Finding the biaxial strain in the (001) plane at which TaMo (Cmmm) reaches a target density

For TaMo (Cmmm), which biaxial strain in the (001) plane brings the density to 13.717 g/cm³? We accept a result within 0.020 g/cm³. Calculations are done with PBE, using ABINIT 10.8.3. The available settings are -0.8, 0, +0.8 and +1.6 %. No other values can be run.

We start at 0 %. The result is 13.604 g/cm³.

The value so far is too low. Since stretching a crystal usually lowers its density, the next setting is −0.8 %. It gives 13.712 g/cm³.

This meets the target of 13.717 g/cm³. The search took two runs.